Runs with rVV10 in the unnamed plane-wave code were carried out on GeBiSbTe4 (R-3m) to find the pressure that gives a lattice parameter a of 4.4008 Å, within 0.0100 Å. Runs are possible at 0, 2, 4 and 8 GPa and at no other settings.

A first run was made at 4 GPa, giving 4.2862 Å.

With the value so far being too low, the search is moved towards 2 GPa, because pressure usually shortens the lattice parameters. This run gives 4.3376 Å.

The linear estimate based on the last two runs is about −0.5 GPa. Since 0 GPa is the nearest available setting, it was chosen, giving 4.3962 Å.

The result lies within the tolerance of the target, and no further runs are made. In total, three runs were required.